This search looks for the biaxial strain in the (0001) plane that gives GaAlN2 (P3m1) a volume per atom of 11.85 Å³. The tolerance is 0.03 Å³. Each run uses PBE in VASP 6.6.1. Only 0, +1.2, +2.4 and +3.6 % can be used. Other settings are not available for runs.

A first calculation at 0 % gives 11.20 Å³. So far the result is too low. Since stretching a crystal usually gives it more volume, the search moves to +1.2 %. That run gives 11.43 Å³. The last two runs suggest, on a straight line, a setting of about +3.4 %. The nearest available one is +3.6 %. At +3.6 %, the value is 11.87 Å³. This is within the tolerance. The search ends.